We search 9 crystals that contain iridium for one with a density of states near the Fermi level of 0.6 states/eV per atom, within 0.1 states/eV per atom, and calculate each candidate in turn with PBE in VASP.

We start from the mean nearest-neighbour distance of each candidate, which earlier calculations provide. These values appear in the table below.

| candidate | mean nearest-neighbour distance (Å) |
|---|---|
| TiAlCoIr (P4mm) | 2.574 |
| NiIr2Si6 (I4/mmm) | 2.419 |
| MnIr (P4/mmm) | 2.632 |
| PdIr4 (C2/m) | 2.706 |
| ZnIr2Si2 (P-3m1) | 2.421 |
| NiPt2IrSi4 (Pm) | 2.396 |
| IrO2 (rutile) | 1.980 |
| IrRu4 (I4/mmm) | 2.681 |
| TiAl2Ir (I4/mmm) | 2.680 |

We choose candidates using a trend from earlier results for crystals that contain iridium: where the mean nearest-neighbour distance is larger, the density of states near the Fermi level is mostly higher. We start with MnIr, which gives 1.0 states/eV per atom. We need a lower result, so we take NiPt2IrSi4, with a smaller mean nearest-neighbour distance of 2.396 Å. The calculation gives 0.3 states/eV per atom. A straight line through the last two results puts the target at a mean nearest-neighbour distance of about 2.497 Å. Of the crystals left, ZnIr2Si2 comes nearest, with 2.421 Å. It gives 0.3 states/eV per atom. We need a higher result, so we take TiAlCoIr, with a larger mean nearest-neighbour distance of 2.574 Å. The calculation gives 0.6 states/eV per atom. This crystal meets the target of 0.6 states/eV per atom, so the search ends after four runs.